Which of 13 sheets that contain oxygen has an ionisation energy of 7.426 eV, within 0.200 eV? We calculate the ionisation energy one candidate at a time with PBEsol in Quantum ESPRESSO.

From earlier calculations, the candidates have the following mean nearest-neighbour distances:

| candidate | form | mean nearest-neighbour distance (Å) |
|---|---|---|
| Bi2S2O | single layer | 2.395 |
| HfSnO3 | single layer | 2.096 |
| LiBrO4 | single layer | 1.709 |
| WO2 | single layer | 2.032 |
| Cs2O | single layer | 2.809 |
| SnO2 | single layer | 2.101 |
| Sb2S2O | single layer | 2.286 |
| MgO | single layer | 1.987 |
| LiClO4 | single layer | 1.552 |
| Na2O | single layer | 2.285 |
| Ge2CO2 | single layer | 1.836 |
| In2Cd2O5 | single layer | 2.226 |
| Tl2O | parallel, Tl over O | 2.518 |

Earlier results for sheets that contain oxygen show that a larger mean nearest-neighbour distance mostly goes with a lower ionisation energy, which guides the choice.

We start with MgO, whose ionisation energy comes out as 5.016 eV. This is too low, so a crystal with a smaller mean nearest-neighbour distance follows: LiClO4 (1.552 Å), giving 7.935 eV. From a straight line through the last two points, the target lies at a mean nearest-neighbour distance near 1.628 Å. We calculate LiBrO4 (1.709 Å) and obtain 8.267 eV. Contrary to the rule of thumb, LiBrO4 moved the result away from the target. The mean nearest-neighbour distance alone does not decide, and the search goes on. To lower the result, the next candidate has a larger mean nearest-neighbour distance: Ge2CO2 at 1.836 Å, yielding 7.527 eV. With this result, the crystal matching 7.426 eV is found.